Search over biaxial strain in the (001) plane for WMo3O12 (Pm). Target minimum direct gap: 2.70 eV within 0.01 eV. Each run is an r2SCAN+rVV10 calculation in the unnamed plane-wave code. The input structures had been relaxed with rVV10 first. The choice is limited to 0, +0.5, +1 and +1.5 %. Runs at other settings are not possible.

The first run is at 0 %. It gives 2.62 eV. An extreme setting was used for the first run. The value it gave was too low. The search can only move one way from there. +0.5 % came next. It gave 2.69 eV. The value is within the tolerance. The target was 2.70 eV. Runs made: two runs.